We search 14 films that contain magnesium for a surface energy of 0.76 J/m², within 0.08 J/m². Each candidate is calculated in turn with PBE in Quantum ESPRESSO. Earlier calculations provide the mean nearest-neighbour distance for all candidates. They are listed here.

```
candidate         crystal structure    film  mean nearest-neighbour distance (Å)
MgO(001)                  rock salt   4.3 Å                               2.1271
Mg3Zn2O5(100)                  C2/m   8.7 Å                               1.9976
MgZnCdO3(11-20)                P3m1  10.1 Å                               1.9866
MgZnSeS(11-20)                 P3m1   6.1 Å                               2.3671
MgTe(110)               zinc blende   6.9 Å                               2.7645
MgSiN2(100)                  Pna2_1   8.0 Å                               1.7731
MgZn4Se4S(11-20)                R3m   8.1 Å                               2.4062
MgRh(110)                 CsCl type  11.0 Å                               2.6740
MgZnO2(110)                  P4/mmm   6.4 Å                               2.1326
MgZn3O4(010)                   Amm2   4.0 Å                               1.9255
MgSb2O6(100)               P4_2/mnm   7.1 Å                               1.9756
MgCu2O3(100)                   Pmmn   8.1 Å                               1.9019
MgCdTe2(11-20)                 P3m1   7.0 Å                               2.7822
MgTi2O5(010)                   Cmcm   9.8 Å                               1.8689
```

Earlier data on films that contain magnesium show a trend. A larger mean nearest-neighbour distance mostly comes with a lower surface energy. We start with MgZn4Se4S(11-20), which gives 0.32 J/m². To bring the value up, a crystal with a smaller mean nearest-neighbour distance is chosen. This is MgZnO2(110) (2.1326 Å), which gives 0.71 J/m². This meets the target of 0.76 J/m². The search ends here.